We seek the biaxial strain in the (11-20) plane at which GaAlN2 (P3m1) has a minimum direct gap of 2.422 eV, to within 0.020 eV. The minimum direct gap is calculated with PBE+D3 using VASP 6.6.1. Consider only -1, 0, +1 and +2 %, since runs at any other setting are not possible here.

The first run, at 0 %, gives 2.799 eV. Since the value is too high and one run does not fix the direction, a second point is taken at +2 %. It gives 2.420 eV. This lies within the tolerance, and the search ends. Interpolated between the runs, the setting for exactly 2.422 eV is about +1.99 %.